Runs with PBEsol in GPAW search for the biaxial strain in the (001) plane that brings the density of BaSrHfTiO6 (F-43m) to 7.13 g/cm³, within 0.01 g/cm³. At -2.4, -1.6, -0.8 and 0 % a run is possible, and at no other setting.

At 0 %, the first result is 6.89 g/cm³. So far the result is too low, and stretching a crystal usually lowers its density. That points to -0.8 %, which gives 6.97 g/cm³. A straight line through the last two runs reaches the target near -2.40 %. The nearest available setting is -2.4 %, which gives 7.13 g/cm³. Close enough to 7.13 g/cm³. The search stops after three runs.